Using PBEsol in Quantum ESPRESSO 7.5, we search for the thickness of a film with (111) faces that brings the mean nearest-neighbour distance of K2MoCl6 (Fm-3m) to 2.5764 Å, accepting any result within 0.0020 Å. The available settings are 5.6, 11.2, 16.8 and 22.5 Å, and any answer must come from this list.

At 22.5 Å, the starting point, the result is 2.5893 Å.

The first run already used the setting at the end of the range, and its value came out too high. Only settings on one side remain, so the next run used 11.2 Å, which gave 2.5758 Å.

This lies close enough to the target value of 2.5764 Å, so no further runs are needed.